Calculations with LDA, performed in the unnamed plane-wave code, are used to find the uniaxial strain along z that brings the pressure of MgS (rock salt) to −2.2 GPa within 0.1 GPa. Only the settings -3, -2, -1.5, -1, -0.5, +1, +1.5, +2.5 and +3 % could be sampled in the runs.

The first calculation, at +1 %, gives −0.8 GPa. It is known that stretching a crystal lowers the pressure in it. With the value so far too high, +1.5 % was therefore calculated next, giving −1.2 GPa. Although the last step was in the correct direction, it was too small. A run at +2.5 %, further along, yields −1.9 GPa. A linear estimate from the last two runs places the target at about +2.93 %. The calculation is therefore performed at +3 %, the closest available setting, and yields −2.2 GPa. The result therefore agrees with the target of −2.2 GPa within the tolerance, so no further runs were made. In total, four runs were required.